Volume per atom of HfV3Si8 (Amm2) as a function of strain along [001] under uniaxial stress

The question is at which strain along [001] under uniaxial stress the volume per atom of HfV3Si8 (Amm2) comes to 13.92 Å³ to within 0.01 Å³. It is answered by calculations with rSCAN in VASP. Calculations can be carried out at the following settings only: -1.5, -0.75, 0, +0.75 and +1.5 %.

An initial run at 0 % returns 13.80 Å³. At this stage the result is too low, and stretching a crystal usually gives it more volume. Setting +0.75 % is therefore run next. It gives 13.87 Å³. On a linear estimate the target lies at about +1.29 %. Of the settings available, +1.5 % is nearest. It gives 13.92 Å³. The result agrees with the target of 13.92 Å³ to within the tolerance, so the search is complete after three runs.